### Which biaxial strain in the (001) plane gives MgGa4CdO8 (F-43m) the volume per atom we want

The question is at which biaxial strain in the (001) plane the volume per atom of MgGa4CdO8 (F-43m) reaches 11.01 Å³, within 0.01 Å³. I answer it with PBEsol calculations in VASP. I can run the calculations at -2, -1, 0, +1 and +2 % and at no other settings.

At +2 %, the first run comes out at 11.15 Å³. So far the value comes out too high. I choose 0 % next because stretching a crystal usually gives it more volume, and it gives 11.01 Å³. This meets the target 11.01 Å³ within the tolerance, so no further runs are needed.